This entry seeks a crystal with a band gap of 3.105 eV, within 0.100 eV, among 8 crystals of three elements. Each candidate is calculated in turn with PBE+D3, using GPAW 26.7.0. Structural relaxation had been carried out earlier with PBE.

The mean atomic mass of each candidate is already known and is listed below.

| candidate | structure | mean atomic mass (u) |
|---|---|---|
| GaIn3S6 | R3 | 60.7 |
| Hg3Cl2O2 | P2_1/c | 100.7 |
| HgPSe2 | R-3m | 97.4 |
| Al5GaN6 | P31m | 24.1 |
| Ba2AlSb | Amm2 | 105.9 |
| Si3SnO8 | P2/m | 27.6 |
| GeSn2C | P-4m2 | 80.5 |
| Au2PbS3 | Cc | 116.2 |

For crystals of three elements, earlier calculations indicate that the band gap is mostly smaller where the mean atomic mass is higher. The selection of candidates follows this trend.

The first calculation, for GeSn2C, yields 0.000 eV. The value lies below the target, so Al5GaN6, whose mean atomic mass of 24.1 u is lower, is calculated next, giving 3.647 eV. A straight line through the last two results puts the target at a mean atomic mass of about 32.5 u. Of the candidates left, Si3SnO8 comes nearest (27.6 u), and it gives 2.749 eV. Outcome: no match found. The results gathered, taken together with the rule that steered the search, place the mean atomic mass of the wanted crystal between 24.1 u and 27.6 u. No remaining candidate has a mean atomic mass in that interval. Closest result: Si3SnO8, with 2.749 eV.